# Target in-plane stress of Hf2S3O (P2_1): search over biaxial strain in the (001) plane

At which biaxial strain in the (001) plane does the in-plane stress of Hf2S3O (P2_1) reach -4.61 GPa, within 0.40 GPa? Calculations with PET-MAD-S 1.6 in UPET 0.3.1 answer this. Runs are possible only at the following settings: -2.4, -1.2, +1.2 and +2.4 %.

At +1.2 % the result is 2.13 GPa.

So far the result is too high, and because more stretching needs more tensile stress, the search moves to -2.4 %: -4.71 GPa.

The result is within the tolerance, and the search stops.